We calculate the band gap of 16 crystals of space group P3m1 one after another, with HSE06 in VASP 6.6.1, until one lands within 0.200 eV of 1.298 eV. A prior relaxation with PBEsol supplies the structures used here.

Already known for each candidate is the mean atomic mass, listed here:

| candidate | mean atomic mass (u) |
|---|---|
| Mg5PbS6 | 43.4 |
| Al2InN3 | 35.1 |
| MgSnPbSe3 | 97.9 |
| Hg3TeSeS | 140.1 |
| Hg2PCl | 116.9 |
| GaInBi2 | 150.6 |
| Cd3HgSe2S2 | 95.0 |
| Al3Ga2InAs6 | 65.4 |
| GaInAsN | 68.4 |
| YSc2Ga3N6 | 39.3 |
| Sc3Ga2InN6 | 39.4 |
| ScAl2N3 | 23.5 |
| MgCdO2 | 42.2 |
| ScAlO3 | 24.0 |
| YScO3 | 36.4 |
| ScAl4InN6 | 29.3 |

In crystals of space group P3m1, a higher mean atomic mass usually comes with a smaller band gap, according to earlier results. The search relies on this.

The search begins with YScO3, whose band gap is 5.399 eV. The value is too high. Next comes Hg3TeSeS, with a higher mean atomic mass of 140.1 u, and it gives 0.000 eV. A linear estimate points to a mean atomic mass of roughly 115.2 u. The closest remaining candidate is Hg2PCl, with 116.9 u. It yields 0.000 eV. Since the value is too low, we choose Cd3HgSe2S2, whose mean atomic mass is lower at 95.0 u. Its result is 1.234 eV. That is within the tolerance, so this crystal is the one sought. The search stops here.